Locating, among crystals of three elements, a crystal of given density

Which of 12 crystals of three elements reaches a density of 13.858 g/cm³, within 0.300 g/cm³? To answer this, I computed the density of one candidate at a time with PBE in VASP 6.6.1.

I list below the mean atomic mass of each candidate, which is known in advance.

| candidate | mean atomic mass (u) |
|---|---|
| HfMoN2 (Imm2) | 75.6 |
| KB2C6 (Amm2) | 14.8 |
| Ga3Sb2P5 (I-4m2) | 60.8 |
| Mg2TeS (P-6m2) | 52.1 |
| Cr2MoSi (Ama2) | 57.0 |
| Al2CoCu (P-6m2) | 44.1 |
| CdNiSb4 (P2_1/c) | 109.7 |
| Co3RhSi4 (R3) | 49.0 |
| InCu2Ag (Pm) | 87.4 |
| Ta2Ge2O7 (Fd-3m) | 56.3 |
| TaO2F (P4_2/mmc) | 58.0 |
| HfWN2 (P-6) | 97.6 |

Within crystals of three elements, earlier calculations show that the density mostly rises together with the mean atomic mass, such that a higher mean atomic mass means a higher density. The search followed this trend.

I began with Co3RhSi4 and found a density of 7.071 g/cm³. Since the result is below the target, the next candidate was HfWN2, with a higher mean atomic mass of 97.6 u. This gave 13.893 g/cm³. The crystal thus meets the criterion, and the search was complete after two runs.